At which biaxial strain in the (0001) plane does the static permittivity of Al2O3 (R-3c) reach 9.27, within 0.05? We answer this with PBEsol calculations in VASP 6.6.1. Settings available for runs: -3, -2, -1 and 0 %. Intermediate values are not covered.

A first run at 0 % yields 10.19. -2 % is tried next and gives 9.53. It was the only direction left, because the first run used an extreme setting and its value was too high. A straight line through the last two runs reaches the target at about -2.8 %. The nearest available setting is -3 %, which gives 9.26. This matches the target of 9.27 within tolerance. The search stops after three runs.